# Locating the biaxial strain in the (110) plane that yields a desired mean nearest-neighbour distance for TiNiSi2 (P4/mmm)

We determine the biaxial strain in the (110) plane at which TiNiSi2 (P4/mmm) attains a mean nearest-neighbour distance of 2.5623 Å to within 0.0020 Å, using PBEsol in VASP 6.6.1. Runs can be carried out only at -1.5, -0.75, 0, +0.75 and +1.5 %, with no intermediate settings.

At 0 %, the initial calculation yields 2.5713 Å. -1.5 % is chosen next because the value is too high and stretching a crystal usually moves its atoms apart. This run gives 2.5518 Å.

A linear estimate from the last two points places the target near -0.69 %. We run the closest setting, -0.75 %, and obtain 2.5614 Å. This lies within the tolerance, and the search ends after three runs.